The aim is to establish, by PBE calculations in the unnamed code, the biaxial strain in the (010) plane at which the maximum zone-centre phonon frequency without LO shift of AlGaO3 (C2/m) equals 738.1 cm⁻¹ to within 1.0 cm⁻¹. Runs are limited to 0, +1.2, +2.4 and +3.6 %, and no intermediate settings are available.

The first run, at 0 %, gives 762.9 cm⁻¹.

Because the first setting was at the edge of the range and its value was too high, the remaining settings all lie in one direction. +2.4 % follows and returns 735.3 cm⁻¹.

The results at 0 % and +2.4 % straddle the target. A run at +1.2 %, in between, gives 740.2 cm⁻¹.

No setting meets the tolerance. The target of 738.1 cm⁻¹ lies between the results for +1.2 % and +2.4 %, which are neighbouring settings, but neither is close enough. The nearer is +1.2 %, at 740.2 cm⁻¹. A straight line between the two results reaches the target at about +1.7 %.